# The electron affinity of single layers: a screening for a specified value

From a set of 15 single layers, a crystal with an electron affinity of 3.86 eV, within 0.10 eV, is to be found. For this, HSE06 calculations in VASP 6.6.1 are carried out on one candidate after another. Prior to these calculations, the structures had been relaxed with r2SCAN+D3(BJ). Values of the band gap from earlier calculations are available for all candidates and are collected below.

| candidate | band gap (eV) |
|---|---|
| CrSiTe3 | 0.999 |
| Sb2Te3 | 1.068 |
| CdCl2 | 5.436 |
| ZrSn3Se8 | 0.950 |
| Sb2Se3 | 1.010 |
| MoTeSe | 1.715 |
| CrGeTe3 | 1.000 |
| Hf3TiS8 | 1.640 |
| Hf2TiS6 | 1.456 |
| InTe | 2.225 |
| CuI | 3.373 |
| In2S3 | 1.945 |
| SbI3 | 2.809 |
| MgAl2H8 | 6.018 |
| ZrHf2Se4S2 | 1.486 |

In earlier results for single layers, the band gaps and electron affinities mostly move in opposite directions: a larger band gap goes with a smaller electron affinity. The search draws on this.

For Sb2Se3, the first candidate, the result is 4.75 eV.

As the value is too high, a candidate with a larger band gap is selected, namely SbI3, with 2.809 eV. Its result is 3.81 eV.

This satisfies the tolerance, so the crystal is the one sought. The search required two runs in total.